To answer at which strain along [110] under uniaxial stress the mean nearest-neighbour distance of AlIn6As7 (I-4m2) reaches 2.5904 Å within 0.0005 Å, runs with PBEsol in the unnamed plane-wave code are carried out. Only the settings -4.5, -3, -1.5 and 0 % were available for the runs.

Starting at 0 %, the calculation gives 2.5997 Å. It is known that stretching a crystal usually moves its atoms apart. With the present value too high, the next run therefore uses −1.5 %, which yields 2.5961 Å. The last two runs, joined by a straight line, place the target at about −3.9 %. At −4.5 %, the nearest setting to that, the result is 2.5906 Å. This is within the tolerance, so the search ends here.